Tuning the volume per atom of NaYS2 (R-3m) by share of Y replaced by Lu

The question was at which share of Y replaced by Lu the volume per atom of NaYS2 (R-3m) reaches 21.15 Å³, within 0.05 Å³. We answered it with PBEsol calculations in VASP 6.6.1. Runs were only possible at 0, 33.3, 66.7 and 100 %.

The first run, at 33.3 %, gave 21.78 Å³. Because the value was too high and one run gave no direction, we made a second run at 66.7 %. It came out at 21.47 Å³. This moved toward the target without reaching it, so we continued to 100 %. The result was 21.16 Å³. With that, the target was met and the search was closed.